LAMMPS 22 Jul 2025 calculations with Stillinger-Weber guide the search. The target is a density of 4.67 g/cm³ for Zn4TeS3 (Cm), within 0.01 g/cm³. We vary the biaxial strain in the (001) plane. The runs exist for -3, -2, -1 and 0 %, and for no other settings.

We begin with 0 %. This gives 4.54 g/cm³. Here stretching a crystal usually lowers its density. Our result is too low, so -2 % is the sensible next step. It yields 4.63 g/cm³.

The last two runs give a linear estimate of about -2.9 %. We choose -3 %, the closest setting, and find 4.67 g/cm³. This meets the target of 4.67 g/cm³. The search ends.